A worked search: the mean nearest-neighbour distance of crystals that contain germanium

Which of 12 crystals that contain germanium had a mean nearest-neighbour distance of 1.753 Å, within 0.040 Å? To find out, we calculated the mean nearest-neighbour distance of one candidate at a time, using r2SCAN in VASP 6.6.1. The table below lists the mean atomic mass of each candidate, which was already known before the search.

| candidate | mean atomic mass (u) |
|---|---|
| Ge3Sn (Cmcm) | 84.15 |
| ZrHfTi2Si3Ge (Pm) | 65.29 |
| Ti2V2Si3Ge (Pmmm) | 44.31 |
| MnCr3Co4Ge4 (C2/m) | 61.43 |
| LiInGe (half-Heusler) | 64.80 |
| Si4Ge3Sn (Pmm2) | 56.12 |
| Ti4Si3Ge (Fmmm) | 43.54 |
| Si4GeC3 (P-43m) | 27.63 |
| NbAlSiGeO8 (I-4m2) | 29.05 |
| Si3GeO8 (P-4m2) | 23.74 |
| Ru8Ge2BP (I4mm) | 82.97 |
| SiGeO4 (P6_3) | 27.45 |

Among crystals that contain germanium, a higher mean atomic mass had mostly gone together with a larger mean nearest-neighbour distance in earlier results. This pattern helped us decide which candidate to try.

The search started with ZrHfTi2Si3Ge. The calculation gave 2.560 Å. The last value was too high, so we looked for a lower mean atomic mass. With 23.74 u, Si3GeO8 fit, and it gave 1.612 Å. Using a linear estimate from the last two results, we expected the target at a mean atomic mass of about 29.92 u. Among the remaining candidates, NbAlSiGeO8 was nearest, at 29.05 u. It gave 1.729 Å. This was the crystal we had been looking for, so the search stopped here.